# Pressure and the density of HfTi2NbSi4 (Pmmm)

We seek the pressure at which HfTi2NbSi4 (Pmmm) has a density of 6.85 g/cm³, within 0.02 g/cm³. The answer comes from PBEsol calculations in GPAW 26.7.0. Only the settings 0, 2.5, 5, 7.5 and 10 GPa are available for runs.

We start at 0 GPa. The result is 6.52 g/cm³.

The current result is too low. Because pressure raises the density, the search turned to 5 GPa, which gave 6.74 g/cm³.

By a linear estimate from the last two runs, the target lies near 7.5 GPa. The closest setting is 7.5 GPa. Its result is 6.84 g/cm³.

This is within the tolerance, and the search ends.